For ScTaMo2 (P2/m), the density depends on the biaxial strain in the (001) plane. This search finds the biaxial strain in the (001) plane that gives a density of 10.24 g/cm³, within 0.02 g/cm³. The calculations are done with PET-OMAD-S in UPET. Only the settings -2, -1, 0, +1 and +2 % are available for runs.

The first run is at 0 %. It gives 10.34 g/cm³. The value so far is too high. Since stretching a crystal usually lowers its density, the next setting is taken from the side this points to. That setting is +2 %. It gives 10.17 g/cm³. The linear estimate through the two latest points is +1.2 %. Rounded to an available setting, this is +1 %. The calculation there gives 10.25 g/cm³. The target of 10.24 g/cm³ is reached within the tolerance. The search stops after three runs.

The table below lists all runs described above, in the order in which they were made.

```
strain (%)	density (g/cm³)
0	10.34
2	10.17
1	10.25
```